The question here is which of 14 crystals of space group P3m1 that contain tin has a density of 9.545 g/cm³, within 0.200 g/cm³. The density was calculated with PBEsol in VASP, for one candidate at a time. For all candidates, the mean atomic mass is already known. The values are given in the following table.

| candidate | mean atomic mass (u) |
|---|---|
| SnPb | 163.0 |
| NbGeSnC | 74.1 |
| Si3Sn5 | 84.7 |
| GeSn2Te2S | 99.6 |
| Zn2SnO3 | 49.6 |
| Si5SnPbC5 | 43.9 |
| Al5GeSn2 | 55.6 |
| ZrSi2SnC2 | 48.4 |
| Cu2Ag7Sn3 | 103.2 |
| Si4Ge7Sn | 61.6 |
| WSnC2 | 81.6 |
| SiGe3Sn3C | 76.8 |
| Si4Ge3Sn5 | 77.0 |
| SiGe2Sn3C2 | 69.2 |

For crystals of space group P3m1 that contain tin, earlier results indicate that the density is mostly higher where the mean atomic mass is higher. The choice of candidates follows this trend.

For the first candidate, ZrSi2SnC2, the calculation yields a density of 5.162 g/cm³.

The value lies below the target. A crystal with a higher mean atomic mass is therefore next: Cu2Ag7Sn3, whose mean atomic mass is 103.2 u. It gives 9.527 g/cm³.

The search is complete: this is the crystal being looked for.